## Bulk modulus across crystals that contain tin: locating a wanted value

This search goes through 11 crystals that contain tin to find one whose bulk modulus is 47.74 GPa, within 4.00 GPa. Candidates are run one at a time with PET-OMat-S in UPET. For each candidate, the mean nearest-neighbour distance is already available from earlier calculations. The values are as follows.

```
candidate	structure	mean nearest-neighbour distance (Å)
Si9Sn	Imm2	2.383
Na2In3SnPb2	Pmmm	3.350
Co2AuSn	P4/mmm	2.701
CdAg2SnTe3S	Cm	2.644
Ag2HgSnSe2S2	Amm2	2.547
Si11Sn	R3	2.382
Fe6Si2GeSn3	P-6m2	2.475
SrSnO3	cubic perovskite	2.226
Cs2SnPbCl6	P4/mmm	3.061
Sn6Se5S	C2/m	2.978
LaCeAl2Sn2	P-6m2	2.884
```

Earlier results for crystals that contain tin show that those with a larger mean nearest-neighbour distance mostly have a lower bulk modulus. This guides which candidate to try next.

Our first calculation, for SrSnO3, gives a bulk modulus of 142.09 GPa. Since the value is too high, we pick Sn6Se5S, whose mean nearest-neighbour distance is larger at 2.978 Å. The calculation gives 48.49 GPa. That settles it after two runs: this crystal is the one we were looking for.